## Finding the pressure that gives SiO2 (rutile) a chosen minimum direct gap

This protocol describes a search for the pressure at which the minimum direct gap of SiO2 (rutile) equals 6.091 eV within 0.020 eV. All runs use LDA in VASP. Keep in mind that calculations are possible at 0, 2, 4 and 8 GPa and at no other settings.

Run 1 is made at 0 GPa. Result: 5.675 eV. The first run used a setting at one end of the available range, and its result came out too low. Only settings on one side are left to try, so the next run uses 2 GPa. It gives 5.779 eV. A straight line through the two latest points gives about 8.0 GPa. We run the nearest available setting, 8 GPa, and get 6.078 eV. That is close enough to the target, and no further run is needed.